This section reports on a search for the pressure at which Ir (fcc) attains a lattice parameter a of 3.8102 Å, with a tolerance of 0.0020 Å. All runs use PBEsol in VASP. The runs are restricted to 0, 4, 8 and 12 GPa, and no other settings are available.

The initial run was made at 0 GPa and produced 3.8344 Å.

The value obtained so far is too high. Since pressure usually shortens the lattice parameters, the next run was made at 8 GPa, which gives 3.8095 Å. This lies within the tolerance of the target, and the search is concluded after two runs.